# Picking a crystal by its maximum zone-centre phonon frequency without LO shift from crystals that contain lithium

The goal is a maximum zone-centre phonon frequency without LO shift of 623.21 cm⁻¹, to within 20.00 cm⁻¹, among 12 crystals that contain lithium. Candidates are calculated one after another with PBEsol in VASP. For every candidate, the volume per atom is already available from previous calculations and is listed below.

```
candidate           volume per atom (Å³)
Li8SnO6 (R-3)                       8.75
Li5SbO5 (C2/m)                      9.73
Li3N (P6/mmm)                      10.86
Li2TlBiCl6 (Fm-3m)                 35.05
NaLiS2 (P3m1)                      19.06
Li2GaPd (F-43m)                    13.57
Li8SO3 (P-42m)                     13.99
LiAl2Ni (Heusler)                  12.41
LiI (Cmcm)                         29.54
LiCuBrF (P3m1)                     17.37
CaLiP (P-62m)                      18.87
Li3Zn (I4/mmm)                     15.88
```

Earlier results for crystals that contain lithium show that those with a larger volume per atom mostly have a lower maximum zone-centre phonon frequency without LO shift. This guides the choice of candidates.

1. We start with Li3Zn and obtain 402.31 cm⁻¹.
2. The result is below the target. We move to a smaller volume per atom and take Li8SnO6 (8.75 Å³), which gives 632.62 cm⁻¹.

That is the crystal sought. Search complete after two runs.